Among 13 gallium-doped crystals, a crystal with a maximum gap near the Fermi level of 3.69 eV, within 0.10 eV, is sought. Each candidate is calculated in turn with r2SCAN using VASP 6.6.1. Previously calculated values of change in volume per atom are as follows.

```
candidate    crystal structure                      defect  change in volume (%)
Cu2ZnSnS4                  I-4  Ga-doped, cell of 32 atoms                 −1.76
Na2CdSiO4               C222_1  Ga-doped, cell of 32 atoms                  1.36
CdAs2                   I4_122  Ga-doped, cell of 24 atoms                 −0.77
CdSnP2                   I-42d  Ga-doped, cell of 40 atoms                 −1.31
Si3Ge                   Pmc2_1  Ga-doped, cell of 32 atoms                  0.04
AlCdAsSe                   R3m  Ga-doped, cell of 28 atoms                  0.07
SrSiO3        cubic perovskite  Ga-doped, cell of 40 atoms                  2.76
B2PN                       R3m  Ga-doped, cell of 52 atoms                  2.90
ScAlInN3                  P3m1  Ga-doped, cell of 24 atoms                  0.92
GeC                zinc blende  Ga-doped, cell of 32 atoms                  0.29
Zn3CdTe2Se2               Cmm2  Ga-doped, cell of 32 atoms                 −0.34
GeO2                  P4_2/mnm  Ga-doped, cell of 24 atoms                  1.33
Sr2SiCN4                  C2/m  Ga-doped, cell of 32 atoms                  0.99
```

In earlier results for gallium-doped crystals, the maximum gap near the Fermi level is mostly larger when the change in volume per atom is larger. This relation is used to select the next candidate.

For Ga-doped Na2CdSiO4, the first candidate, the maximum gap near the Fermi level comes out as 2.76 eV. Too low. Moving to a larger change in volume per atom, the next candidate is Ga-doped SrSiO3 (2.76 %), with a result of 3.72 eV. The search ends here, since this crystal meets the target within the tolerance.